Minimum direct gap of Ba2ZrTiO6 (P4mm) as a function of biaxial strain in the (001) plane

Sought here is the biaxial strain in the (001) plane at which Ba2ZrTiO6 (P4mm) attains a minimum direct gap of 3.10 eV, within 0.01 eV, as calculated with SCAN in VASP. Geometries come from an earlier relaxation with PBEsol. Only the following settings are available for the runs: -3, -1.5, 0, +1.5 and +3 %.

With the first setting, 0 %, the value is 2.94 eV. Since the value is too low and the direction is not yet known, a second run follows at +3 %, giving 2.81 eV. According to a straight line through the last two runs, about -3.7 % should meet the target. The run at -3 %, the closest setting, gives 3.10 eV. This lies within the tolerance, and the search ends here.